We run SevenNet 0.13.0 with SevenNet-0 on Zr3Hf2N5 (C2/m) and change the share of N replaced by C until the lattice parameter a lands on 10.821 Å, within 0.002 Å. Here the calculations cover 0, 6.67, 10 and 20 % and no other settings.

We begin with 20 %, which gives 10.844 Å. Starting at an end of the range, we get a value that is too high. That leaves one direction to search in. 6.67 % comes next and gives 10.822 Å. We now hit 10.821 Å within the tolerance, which finishes the search after two runs.